## Electron affinity among films with (010) faces that contain phosphorus

The task is to find, among 11 films with (010) faces that contain phosphorus, one with an electron affinity of 4.8 eV, within 0.1 eV. Candidates are calculated one by one with PBEsol in GPAW 26.7.0. The atomic positions and cells were relaxed with r2SCAN before this step. Earlier calculations give the band gap of each candidate:

| candidate | crystal structure | film | band gap (eV) |
|---|---|---|---|
| GaIn3P4(010) | Cm | 4.1 Å | 1.97 |
| AlGa3As3P(010) | Cm | 7.9 Å | 1.11 |
| Al3SbPN(010) | Cm | 3.6 Å | 1.78 |
| HgP4(010) | P2_1/c | 15.6 Å | 0.48 |
| Ga6As5P(010) | Cm | 6.0 Å | 0.32 |
| Al2Ga2AsP3(010) | Cm | 3.9 Å | 2.04 |
| B4PN3(010) | Cm | 6.8 Å | 1.14 |
| Al3Ga2P5(010) | Cm | 3.9 Å | 2.16 |
| AlGaIn2P4(010) | Cm | 10.1 Å | 1.05 |
| Al2GaAsP2(010) | Imm2 | 9.8 Å | 0.84 |
| AlGaInP3(010) | Cm | 5.9 Å | 0.60 |

In films with (010) faces that contain phosphorus, the electron affinity is mostly smaller where the band gap is larger. Earlier results show this, and we use it to choose.

HgP4(010) is calculated first. It gives 4.4 eV.

Too low. Next comes a crystal with a smaller band gap, Ga6As5P(010) (0.32 eV). Result: 4.8 eV.

This crystal matches the target 4.8 eV. The search stops after two runs.